How the pressure changes the maximum zone-centre phonon frequency without LO shift of Pt2Si (I4/mmm)

We want the maximum zone-centre phonon frequency without LO shift of Pt2Si (I4/mmm) to equal 353.43 cm⁻¹, within 1.00 cm⁻¹. The setting we vary is the pressure. Each run is an r2SCAN calculation in the unnamed code. Only the following settings can be chosen for a run: 0, 1.5, 3 and 6 GPa.

We begin at 0 GPa. The first run gives 332.83 cm⁻¹.

A result that is too low at the outermost setting leaves only one direction open. The subsequent run therefore used 1.5 GPa, for which the value was 338.20 cm⁻¹.

A straight line through the two latest points crosses the target at roughly 5.8 GPa. So we go to 6 GPa, the nearest setting. This gives 353.35 cm⁻¹.

The result is close enough to the target of 353.43 cm⁻¹. We can stop the search now.